To find which of 15 crystals of space group C2/m reaches an effective hole mass of 0.7 mₑ within 0.1 mₑ, calculations with PBEsol in VASP 6.6.1 are made candidate by candidate. The band gap of each candidate is known from earlier calculations and is listed below.

```
candidate      band gap (eV)
YSc6InN8                 0.3
In2IBr                   0.8
La2Sc8AlInN12            0.5
Ca2HgC3N6                1.6
Y6AlInN8                 0.6
Si3SnO8                  3.3
Sr2Sb2S3O2               1.0
Li2CdSiO4                2.3
Nb2Mn2O7                 1.0
Zn3Sb2S2Cl8              2.5
CaMgC2N4                 3.5
Tl2CO3                   2.4
HfSi2Ge4SnO16            2.1
NaTlSb2Te4               0.4
BaBi2Cl8                 2.7
```

Since earlier results for crystals of space group C2/m show a larger band gap mostly going with a larger effective hole mass, the candidates are chosen accordingly. The first candidate is Tl2CO3, and its effective hole mass comes out as 2.1 mₑ. That is too high, so a crystal with a smaller band gap comes next: YSc6InN8, whose band gap is 0.3 eV. It gives 0.4 mₑ. Taking a straight line through the last two results, a band gap of about 0.7 eV should meet the target. This makes Y6AlInN8, at 0.6 eV, the next choice, and it gives 0.7 mₑ. Since this is within the tolerance of the target value, this crystal is the one that was looked for, found after three runs.